**Searching among crystals of the Cu3Au type for a given volume per atom**

Calculations with PBE in VASP are used to find which of 14 crystals of the Cu3Au type reaches a volume per atom of 14.0 Å³, within 1.0 Å³. We go through the candidates one by one. The table below gives the mean atomic mass of each candidate, which is known in advance.

| candidate | mean atomic mass (u) |
|---|---|
| BAs3 | 58.89 |
| BBi3 | 159.44 |
| Be3Ga | 24.19 |
| Ta3Se | 155.46 |
| BaW3 | 172.21 |
| Ba3Zn | 119.34 |
| Mo3N | 75.46 |
| Ti3Se | 55.64 |
| Ga3Mo | 76.28 |
| Rh3N | 80.68 |
| MnHg3 | 164.18 |
| Cs3Ga | 117.11 |
| TiC3 | 20.98 |
| Ta3Ag | 162.68 |

We can make use of earlier results for crystals of the Cu3Au type. In those, the mean atomic mass and the volume per atom mostly rise together, so a higher mean atomic mass points to a larger volume per atom.

We start the search with Ga3Mo and obtain 15.6 Å³. That is too high, so next we pick a crystal with a lower mean atomic mass: Mo3N, at 75.46 u. It gives 13.8 Å³. The result lies within the tolerance, so we have found the crystal we wanted after two runs.